The biaxial strain in the (001) plane at which Mn3Ga (Fm-3m) reaches the target in-plane stress

The aim is to find the biaxial strain in the (001) plane at which Mn3Ga (Fm-3m) has an in-plane stress of 0.9 GPa, to within 0.1 GPa. Each run uses PBE in VASP. The accessible settings are limited to -1, -0.5, +0.5 and +1 %.

Starting at -1 %, the calculation returns -0.8 GPa. The value so far is too low. Since more stretching needs more tensile stress, the next setting is -0.5 %. It gives -0.4 GPa. By a linear estimate from the two most recent runs, the target lies at about +1.12 %. At +1 %, the nearest available setting, the result is 0.9 GPa. This meets the tolerance. The search is complete.